Which biaxial strain in the (001) plane puts the volume per atom of TaNb3As2P2 (C2) at 17.5 Å³, allowing 0.1 Å³ either way? Runs with r2SCAN in VASP 6.6.1 provide the answer. Runs were possible at a fixed set of values, namely 0, +1.5, +3 and +4.5 %.

At 0 %, the first calculation yields 16.7 Å³. The result is too low. Basic physics says that stretching a crystal usually gives it more volume. This makes +1.5 % the sensible next setting. It returns 17.1 Å³. By a linear estimate, the target lies near +3.0 %. The next run uses the closest setting, +3 %. It returns 17.5 Å³. This meets the target closely enough, and the search ends.